## Which of the crystals of space group P-62m that contain boron has the wanted density?

Our aim was to find a candidate among 12 crystals of space group P-62m that contain boron with a density within 0.200 g/cm³ of 11.717 g/cm³. The calculations were done one crystal at a time in GPAW 26.7.0 with PBEsol.

Here is the mean atomic mass of each candidate, which is known before the search starts.

| candidate | mean atomic mass (u) |
|---|---|
| Ni6BC2 | 43.0 |
| HfRuB | 96.8 |
| ZrRuB | 67.7 |
| LuRuB | 95.6 |
| Rb3Ta3B2O12 | 50.6 |
| NbMnB | 52.9 |
| Ni6Sn2B | 66.7 |
| Au6Si2B | 138.8 |
| CoMoB | 55.2 |
| YRuB | 66.9 |
| NbFeB | 53.2 |
| Ni6Si2B | 46.6 |

Earlier results for crystals of space group P-62m that contain boron show that those with a higher mean atomic mass mostly have a higher density. We used this to guide which candidate to try. For CoMoB, our first candidate, we get a density of 9.138 g/cm³. This is lower than we want, so we went to LuRuB, whose mean atomic mass of 95.6 u is higher. We get 11.597 g/cm³. This crystal fits the target of 11.717 g/cm³, and the search ends after two runs.